Which of 13 crystals of space group Imm2 has a volume per atom of 11.4 Å³, within 0.6 Å³? To find out, the volume per atom is calculated with SevenNet-l3i5 in SevenNet 0.13.0, one candidate at a time.

Each candidate comes with a known mean atomic mass, collected in the table below.

| candidate | mean atomic mass (u) |
|---|---|
| Cu2SnS3 | 57 |
| HfAl2Cu2SnO8 | 43 |
| EuAl2In2 | 87 |
| TiNbVN3 | 39 |
| BaSr3Ni4O8 | 48 |
| Hf2Si4SnPbO16 | 44 |
| Mg3Se2S | 44 |
| WSi2C3 | 46 |
| CoNiRuGe6 | 73 |
| AlB2Sb3 | 69 |
| BaSrCuO3 | 56 |
| Zr2NbCN2 | 53 |
| Ga3As2P | 65 |

Earlier results for crystals of space group Imm2 offer a useful guide: among them, a higher mean atomic mass mostly goes with a larger volume per atom. That pattern shapes the choice of which candidate to try.

The calculation begins with AlB2Sb3 and returns 21.9 Å³.

That is too high, so the next candidate should have a lower mean atomic mass: HfAl2Cu2SnO8, with 43 u. It gives 11.4 Å³.

The result sits close enough to the target to settle the matter, and the search ends with this crystal after two runs.